Finding the thickness of a film with (110) faces that gives GaP (zinc blende) its target band gap

For GaP (zinc blende), we are looking for the thickness of a film with (110) faces that gives a band gap of 0.479 eV within 0.030 eV. Each run is a PBE+D3(BJ) calculation in GPAW 26.7.0. We can carry out the calculations at 5.8, 9.6, 13.5 and 17.3 Å, and at no other settings.

The first run, at 13.5 Å, gives 1.025 eV. Since the value is too high and one run can't show the direction, we checked 9.6 Å as well, which gives 1.010 eV. The value moved toward the target but fell short, so the next run is further along, at 5.8 Å, giving 0.471 eV. This meets the target of 0.479 eV within the tolerance, and the search is finished.